# YNbO4 (P-4m2): finding the pressure that gives a wanted change in volume per atom

The question is which pressure gives YNbO4 (P-4m2) a change in volume per atom of −4.43 %, within 0.30 %. It was answered by calculations with PBE in Quantum ESPRESSO. Bear in mind that we can only look at 4, 8, 12 and 16 GPa, since those are the settings for which runs can be done here.

A first calculation at 12 GPa yields −6.33 %. Too low so far, and one point is not enough to choose a direction. The second run, at 16 GPa, gives −7.97 %. A straight-line estimate through the last two runs lands at about 7.4 GPa. Since 8 GPa is the nearest available setting, that was run next, giving −4.49 %. That meets the target within the tolerance, which ends the search after three runs.